Which of 9 crystals of three elements has an effective hole mass of 1.78 mₑ, within 0.06 mₑ? The effective hole mass is calculated for one candidate at a time with PBE in FLEUR. A relaxation with PBEsol preceded these calculations and fixed the structures.

Previous calculations supply the following values of minimum direct gap:

```
candidate  structure  minimum direct gap (eV)
In2CdTe4         I-4                    0.895
LiSbSe2         R-3m                    0.607
Zn3TeS2         P3m1                    0.344
GeSnO3          Amm2                    2.691
ScAl2N3         P3m1                    3.091
SrSb2O6        P-31m                    3.354
GeSiC2         P-4m2                    1.858
AgBiS2          R-3m                    1.187
AlInS3      P6_3/mmc                    1.250
```

Previous work on crystals of three elements shows that their minimum direct gaps and effective hole masses mostly increase together, which guides the selection.

For GeSiC2, calculated first, the result is 0.41 mₑ. The result is below the target. We turn to ScAl2N3, whose minimum direct gap is larger at 3.091 eV, and obtain 1.78 mₑ. The result for ScAl2N3, 1.78 mₑ, meets the target of 1.78 mₑ after two runs.